The aim is to find, by calculation with SevenNet-l3i5 in SevenNet 0.13.0, the share of V replaced by Nb for which the density of VB2 (P6/mmm) equals 5.64 g/cm³ within 0.08 g/cm³. Calculations are available at 0, 33.3, 66.7 and 100 % and at no other settings.

The search opens with a run at 0 %, which gives 5.11 g/cm³. The first run was placed at one end of the range of settings, and its result came out too low. Only settings on one side are left to try, so the search moves to 66.7 %, which gives 6.21 g/cm³.

Fitting a straight line to the last two runs gives an estimate of about 32 % for the target. With 33.3 % as the nearest available setting, the result is 5.66 g/cm³. The target of 5.64 g/cm³ is thereby met within the tolerance, after three runs in all.